## Which pressure gives InCuAu2Sn4 (Pmn2_1) the wanted mean nearest-neighbour distance

Using PBEsol in VASP 6.6.1, I searched for the pressure at which InCuAu2Sn4 (Pmn2_1) has a mean nearest-neighbour distance of 2.725 Å, to within 0.001 Å. The available runs cover 0, 0.5, 1 and 1.5 GPa and nothing in between.

I start at 0 GPa and get 2.730 Å. At this point the value was too high, and it is known that pressure usually brings the atoms closer together. Following that, I tried 0.5 GPa, which gave 2.725 Å. This lies close enough to the target of 2.725 Å, and I stopped after two runs.